### Selection of crystals that contain cadmium by band gap

Which of 11 crystals that contain cadmium has a band gap of 0.89 eV, within 0.07 eV? The band gap is calculated for one candidate at a time with PBE in FLEUR. Structures had previously been relaxed with PBEsol.

Known values of mean atomic mass for the candidates are as follows.

```
candidate	structure	mean atomic mass (u)
Mg2ZnCdO4	R-3m	36.30
Cd3PbTe2Se2	Cm	119.70
MgCdSe2	R-3m	73.66
CdSe	zinc blende	95.69
CdAu	WC type	154.69
CaCdF4	Cmmm	38.08
CdPd	WC type	109.41
MgZn2CdO4	I-42m	41.43
CdPb2SeS2	P3m1	111.65
Cd3HgTe4	P3m1	131.03
ZnCdTeSe	P3m1	96.09
```

For crystals that contain cadmium, earlier results indicate that the band gap mostly falls as the mean atomic mass rises: a higher mean atomic mass usually means a smaller band gap. This informs the selection.

For ZnCdTeSe, the first candidate, the band gap comes out as 0.77 eV. To raise the result, CdSe, with a lower mean atomic mass of 95.69 u, is calculated next: 0.60 eV. With CdSe the result moved away from the target, so mean atomic mass is an imperfect guide. Since the value is too low, MgCdSe2 follows, with its lower mean atomic mass of 73.66 u. The result is 0.64 eV. Too low, so the search turns to a lower mean atomic mass, choosing MgZn2CdO4 (41.43 u), which gives 0.91 eV. It is thus the crystal sought, found after four runs.